This search aims to find which of 11 crystals that contain copper reaches a density of states near the Fermi level of 0.23 states/eV per atom, to within 0.03 states/eV per atom. The calculations use PBEsol+D3(BJ) in GPAW 26.7.0, one crystal after another. Previous calculations supply the starting point here, namely the volume per atom of each candidate:

```
candidate	structure	volume per atom (Å³)
CuCl2	fluorite	17.841
Al2Cu	I4/mcm	13.995
CeCu2Si2	I4/mmm	15.297
Al3Cu2	P-3m1	14.046
Ga3Cu2	P-3m1	14.396
InCu2Au	F-43m	14.768
Cu2PI	P3m1	20.470
Al2Cu	antifluorite	15.215
SrCuO2	P4/mmm	12.702
Cu3IO	Pm-3m	13.956
Cu3Au	Cu3Au type	12.427
```

Among crystals that contain copper, the volume per atom and the density of states near the Fermi level tend to rise together in earlier results, so a larger volume per atom points to a higher density of states near the Fermi level. This helps decide where to look. The search starts with Al2Cu (antifluorite), which gives 0.27 states/eV per atom. Being too high, the result points towards a smaller volume per atom, so InCu2Au is tried next. Its volume per atom is 14.768 Å³, and it yields 0.26 states/eV per atom. This is within the tolerance of the target value, so this crystal is the answer.